A target electron affinity among films that contain chlorine

Here are 12 films that contain chlorine. We want one whose electron affinity comes to 1.08 eV, within 0.10 eV. Candidates are calculated one after another with HSE06@PBE in GPAW. The atomic positions and cells come from an earlier relaxation with PBE.

For each candidate, the band gap comes from earlier calculations. They are listed below.

| candidate | crystal structure | film | band gap (eV) |
|---|---|---|---|
| LiCl(10-10) | wurtzite | 13.6 Å | 7.014 |
| BaCl2(010) | Pnma | 7.1 Å | 6.547 |
| LiYNCl(11-20) | R3m | 3.5 Å | 2.807 |
| Si4Cl(111) | – | 13 Å, H-capped, Cl at the surface | 1.527 |
| Ag2BrCl(11-20) | R-3m | 8.1 Å | 2.484 |
| Li5I3Cl2(110) | – | 11 Å, Cl at the surface | 3.772 |
| BaClF(100) | P4/nmm | 6.6 Å | 5.985 |
| LiAg3Cl4(100) | C2/m | 6.4 Å | 3.422 |
| K2PdCl6(111) | Fm-3m | 11.5 Å | 2.538 |
| RbKCl2(110) | P4/mmm | 16.4 Å | 6.018 |
| Tl2SnCl6(111) | Fm-3m | 5.9 Å | 3.914 |
| Cs2BrCl(10-10) | R-3m | 4.4 Å | 4.430 |

Past calculations on films that contain chlorine point to a trend. A larger band gap mostly comes with a smaller electron affinity. This guides the choice of candidates.

The first calculation is for LiAg3Cl4(100). It yields 3.54 eV.

This is above the target. A candidate with a larger band gap should help, and BaClF(100) has one, at 5.985 eV. Its result is 1.03 eV.

That result is close enough to the target of 1.08 eV. The search ends with this crystal.